The pressure at which the volume per atom of AlGaIn2P4 (R3m) reaches 21.97 Å³, within 0.04 Å³, was determined from PBEsol calculations performed with Quantum ESPRESSO. No runs are possible at settings other than 0, 1, 2 and 3 GPa.

The first calculation, performed at 1 GPa, yielded 22.49 Å³.

The value obtained so far was too high. Since pressure lowers the volume per atom, the search moved to 3 GPa, which gave 21.96 Å³.

Agreement within the tolerance was thereby reached after two runs, and the search was ended.